The target is a density of 10.011 g/cm³ for TaBrN (Cmmm). A deviation of up to 0.060 g/cm³ is acceptable. We change the pressure and calculate with SevenNet-0 in SevenNet. Keep in mind that only a few settings are available. They are 0, 4, 8 and 16 GPa.

The first run is at 8 GPa. It gives 9.579 g/cm³. The current value is too low. Here the physics helps, since pressure raises the density. The next setting is therefore 16 GPa. It gives 10.020 g/cm³. We have hit the target within the tolerance. The search is over. If we interpolate between the runs, we can go one step further. Exactly 10.011 g/cm³ would be reached near 15.84 GPa.